In this section I look among 15 crystals that contain yttrium for one whose refractive index is 3.0, to within 0.1. Each candidate was calculated in turn with r2SCAN, using the unnamed code. The following table summarises the band gap of each candidate, taken from calculations carried out earlier.

| candidate | structure | band gap (eV) |
|---|---|---|
| Na3Y3Se2S4 | P-1 | 2.6 |
| YAlO3 | Pnma | 6.3 |
| Na3Y3Se5S | Cm | 2.3 |
| LuYV2O8 | I-4 | 3.1 |
| YGa2N3 | P3m1 | 1.7 |
| Y3AlO6 | R3 | 5.2 |
| YNbO4 | C2/c | 4.2 |
| YGaN2 | R-3m | 1.9 |
| Y2Sc3In3N8 | Pmm2 | 1.5 |
| YV2InO8 | I-4 | 2.5 |
| LuY3O6 | Cm | 4.7 |
| YScAlGaN4 | Pm | 2.2 |
| LuYSc2O6 | Imm2 | 4.0 |
| YSc2GaN4 | R3m | 0.9 |
| YClO | P4/nmm | 5.6 |

Earlier results for crystals that contain yttrium show that those with a larger band gap mostly have a lower refractive index. I use this to guide the choice of the next candidate.

The first candidate is YClO, with a refractive index of 2.0.

Since the value falls short of the target, the next candidate should have a smaller band gap. I chose YSc2GaN4 (0.9 eV) and obtained 3.0.

The search is over: this is the crystal that meets the target of 3.0.